Finding the biaxial strain in the (0001) plane that gives W4SeS7 (P3m1) the wanted band gap

I wanted to find the biaxial strain in the (0001) plane at which W4SeS7 (P3m1) had a band gap of 0.7 eV, to within 0.1 eV, and ran GFN1-xTB calculations in tblite to find it. I was limited to runs at 0, +0.8, +1.6 and +2.4 %, so no intermediate settings were tried.

Starting at 0 %, I got 1.2 eV.

The result from the first run, made at an end setting, was too high. Because no setting existed past that end, the search could only continue in one direction, and +1.6 % gave 0.9 eV.

A linear estimate from the previous two points gave about +2.67 %. I ran the nearest available setting, +2.4 %, which gave 0.7 eV.

That was within the tolerance of the target, so the search stopped there.